# Finding the right density among crystals of space group I4/mmm

To find which of 12 crystals of space group I4/mmm reached a density of 2.0 g/cm³, within 0.4 g/cm³, candidates were calculated singly with r2SCAN in VASP. The known mean atomic mass of the candidates is shown in the following table.

```
candidate  mean atomic mass (u)
Y2AlN3                    41.14
Bi                       208.98
Cl                        35.45
ScBe3                     18.00
Be                         9.01
Ir                       192.22
Y                         88.91
CaF3                      24.27
Ti3Au                     85.14
SrMg2O3                   30.70
Cu                        63.55
Tl                       204.38
```

The choice of candidates drew on a pattern seen earlier in crystals of space group I4/mmm: where the mean atomic mass was higher, the density was mostly higher as well.

The calculation for CaF3, the first candidate, gave 3.6 g/cm³. That was too high, so the next candidate had a lower mean atomic mass: Be, with 9.01 u. It gave 1.9 g/cm³. With that result, the search had found its crystal after two runs.